Identifying, among crystals of three elements, a crystal with a specified band gap

To find a crystal with a band gap of 1.9 eV, within 0.1 eV, among 13 crystals of three elements, the candidates are calculated successively with TPSS in VASP. The structures used here are those obtained from a previous relaxation with LDA. For each candidate, the mean atomic mass is already available and is listed below.

| candidate | structure | mean atomic mass (u) |
|---|---|---|
| ZrSiO4 | I4_1md | 30.55 |
| Sn2AsI | R-3m | 109.81 |
| SnSiO4 | I4_1md | 35.13 |
| Mg3ZnO4 | P3m1 | 25.29 |
| PdPt2Si3 | P4mm | 96.81 |
| VCoSe4 | Cmmm | 70.96 |
| BaTiO3 | cubic perovskite | 46.64 |
| ZrSi3O8 | P2/m | 25.29 |
| MgZnO2 | P-4m2 | 30.42 |
| In2Si2O7 | C2/m | 36.16 |
| CdAuSb | P4/nmm | 143.71 |
| Ni2PdSi3 | P4mm | 51.34 |
| AlIn3O6 | R3 | 46.74 |

Among crystals of three elements, a higher mean atomic mass has in earlier results mostly gone together with a smaller band gap. The search draws on this tendency.

The first candidate is CdAuSb, for which the band gap comes out as 0.0 eV. Since the value falls short of the target, the next candidate should have a lower mean atomic mass. The choice falls on PdPt2Si3 (96.81 u), which gives 0.0 eV. Being too low, this value points to a crystal with a lower mean atomic mass. BaTiO3, with 46.64 u, is calculated next and gives 1.9 eV. Accordingly, this is the crystal that was looked for, and no further candidates need be examined.